Finding the pressure that gives ScAlN2 (P3m1) a specified density

For ScAlN2 (P3m1), the pressure is sought at which the density equals 3.82 g/cm³ within a tolerance of 0.03 g/cm³. The calculations are done with PBEsol in VASP. A run may be performed at each of the settings 0, 5, 10, 15 and 20 GPa, but at no other setting.

The first run, at 10 GPa, gives 3.75 g/cm³. It is known that pressure raises the density. As the value so far is too low, the next setting lies on the side this indicates, and the run at 15 GPa gives 3.83 g/cm³. This is within the tolerance, and the search ends here.